Which of these 16 crystals of space group Cmc2_1 has a mean nearest-neighbour distance of 2.7800 Å, within 0.0300 Å? We find out by running SevenNet-l3i5 in SevenNet 0.13.0 on one candidate at a time.

We already know the mean atomic mass of every candidate, so we list it here:

```
candidate	mean atomic mass (u)
Sr2Nb2O7	43.0
Na2NiO2	27.3
LaTaO4	64.0
PdBi	157.7
MoP2	52.6
Ag2SiSe3	80.1
Al3As2P	43.6
Ga2InAs3	79.8
MgZn2O3	33.8
La2Ti2O7	44.1
HfGeTe4	126.9
Sc2AlN3	26.5
Ti2N2O	27.9
LaSbO4	54.1
SrMgH4	19.3
ZrGeTe4	112.4
```

If we look at earlier results for crystals of space group Cmc2_1, a higher mean atomic mass mostly comes with a larger mean nearest-neighbour distance. We choose the next candidate with that in mind.

1. Our first calculation, for MoP2, gives a mean nearest-neighbour distance of 2.2762 Å.
2. That lands too low. We choose HfGeTe4, which has a higher mean atomic mass of 126.9 u, and get 2.7654 Å.

Here we find it: this is the crystal we are after.